This workflow looks for the pressure that brings the lattice parameter a of TiB2 (P6/mmm) to 2.994 Å, with a tolerance of 0.002 Å. The calculations use PBEsol in Quantum ESPRESSO 7.5. Only the settings 0, 4, 8, 12 and 16 GPa can be computed.

A first run is made at 0 GPa. It gives 3.018 Å.

Because pressure usually shortens the lattice parameters, and the value so far is too high, the workflow moves to 8 GPa. This run gives 2.993 Å.

That is close enough to the target of 2.994 Å, and the search stops after two runs.